# The electron affinity of films with (100) faces: looking for a target value

Which of 10 films with (100) faces has an electron affinity of 4.5 eV, within 0.1 eV? To find out, the electron affinity was calculated for one candidate after another with TPSS in VASP. The crystal structures had already been relaxed with PBEsol before these calculations were done.

The following table shows the band gap of each candidate, which was obtained in earlier calculations.

| candidate | crystal structure | film | band gap (eV) |
|---|---|---|---|
| ZnCd2SeS2(100) | I-4m2 | 8.1 Å | 1.7 |
| Mg2SiSnN4(100) | I-4 | 11.8 Å | 0.2 |
| Sc2AlN3(100) | Cmc2_1 | 16.0 Å | 1.0 |
| BaSrZr2O6(100) | I-42m | 11.6 Å | 3.7 |
| Al3Ga2As3P2(100) | Imm2 | 5.9 Å | 0.2 |
| Ga3In2As4P(100) | I-4m2 | 8.2 Å | 1.0 |
| Al2GaAs3(100) | I-4m2 | 10.0 Å | 0.8 |
| Al2BSbAs2(100) | Imm2 | 7.8 Å | 0.8 |
| MgSiN2(100) | Pna2_1 | 13.2 Å | 2.4 |
| Ag2Se(100) | P2_12_12_1 | 9.0 Å | 1.1 |

Previous results indicate that, for films with (100) faces, those with a larger band gap tend to have a smaller electron affinity. I used this to select the candidates.

The first candidate is Ga3In2As4P(100), and its electron affinity comes out as 3.9 eV. Since the result is too low, I moved to Mg2SiSnN4(100), whose band gap is smaller at 0.2 eV, and this gives 5.0 eV. The value is above the target, so the next candidate has a larger band gap. This is Al2GaAs3(100) (0.8 eV), which gives 4.5 eV. This lies close enough to the target of 4.5 eV, so the search ended with this crystal after three runs.